Using SIESTA with RPBE, we screen 9 crystals that contain nickel one by one for a maximum atomic spin moment of 3.2 μB within 0.1 μB. Before these calculations, each structure was relaxed with PBE. Previously calculated densities of states near the Fermi level of the candidates are given below.

```
candidate           DOS within 0.2 eV of the Fermi level (states/eV per atom)
FeNiGe2O6 (R-3)                                                         0.684
FeNi (Cccm)                                                             0.940
NiPt (P4/mmm)                                                           1.461
FeCoNi (Imm2)                                                           1.098
FeNiC2O6 (R-3)                                                          0.463
MnFeNi3Pt3 (P-4m2)                                                      0.609
Fe7NiN2 (P4/mmm)                                                        0.795
Co2NiMo (Pmm2)                                                          1.189
TaCo2Ni (Pmm2)                                                          0.827
```

For crystals that contain nickel, earlier results link a higher density of states near the Fermi level mostly to a smaller maximum atomic spin moment. This guides the selection.

1. First, MnFeNi3Pt3 is calculated: 3.8 μB.
2. This is too high, so a crystal with a higher density of states near the Fermi level follows: Fe7NiN2 (0.795 states/eV per atom), giving 2.9 μB.
3. From a straight line through the last two points, the target lies at a density of states near the Fermi level near 0.733 states/eV per atom. We calculate FeNiGe2O6 (0.684 states/eV per atom) and obtain 3.7 μB.

The search ends without a match. The results so far and the guiding rule place the wanted density of states near the Fermi level between 0.684 states/eV per atom and 0.795 states/eV per atom, but no untried candidate falls in this interval. The closest result is that of Fe7NiN2, at 2.9 μB.